Calculations with PBEsol in VASP 6.6.1 are used to search 11 crystals that contain strontium for one with an effective hole mass of 0.704 mₑ, within 0.040 mₑ. Only one candidate is calculated at a time.

The minimum direct gap of each candidate is known from earlier calculations and is listed in the table below.

| candidate | minimum direct gap (eV) |
|---|---|
| Sr2Hf2TeO5 (I422) | 1.7 |
| Sr3ZrTi2O9 (P4/mmm) | 2.0 |
| SrTi3Pb2O9 (Amm2) | 2.3 |
| SrCaTi2O6 (Fm-3m) | 1.8 |
| SrCaZr2O6 (I-42m) | 3.8 |
| Ba3SrTaNbS9 (P3m1) | 0.4 |
| Sr3HfTiO7 (I4mm) | 2.1 |
| SrYGaO4 (I4mm) | 4.2 |
| SrAgSCl (P4/nmm) | 1.2 |
| Sr4GeTe4Se (R3m) | 0.9 |
| BaSr2Hf3O9 (P4/mmm) | 3.9 |

Among crystals that contain strontium, a larger minimum direct gap has mostly been found to go with a larger effective hole mass. The choice of candidates is guided accordingly.

1. The search is begun with Sr3HfTiO7, for which 1.380 mₑ is obtained.
2. As the result is too high, Ba3SrTaNbS9 is taken next, its minimum direct gap of 0.4 eV being smaller. The calculation gives 0.698 mₑ.

This meets the target: Ba3SrTaNbS9 gives 0.698 mₑ.